The volume per atom of GaCuSe2 (I-42d) should come to 22.011 Å³, give or take 0.030 Å³. We vary the biaxial strain in the (001) plane and compute the volume per atom with PBEsol in CP2K. Calculations exist for -1.6, -0.8, 0, +0.8 and +1.6 % and for no other settings.

We start at +0.8 %. The result is 22.146 Å³. Because stretching a crystal usually gives it more volume, a result that is too high calls for a move toward 0 %. That run gives 22.007 Å³. That matches 22.011 Å³ within the tolerance, and the search is done. For exactly 22.011 Å³, interpolation gives about +0.023 %.